Here the task is to tune the isotropic strain until the volume per atom of HgTe (zinc blende) is 40.18 Å³, within 0.20 Å³. The runs are done with PBE in the unnamed plane-wave code. The available runs cover -3, -2.5, -1.5, -1, -0.5, 0, +0.5, +1.5, +2, +2.5 and +3 %, and no other settings.

The calculation at −1.5 % comes out at 35.14 Å³. The current value is too low. We know that a stretched lattice has more volume per atom. That points to +0.5 % as the next setting, and it gives 37.33 Å³. From a straight line through the last two points, the target should lie near +3.10 %. The closest setting we can use is +3 %, and there the result is 40.18 Å³. We are within the tolerance now, so the search stops here after three runs.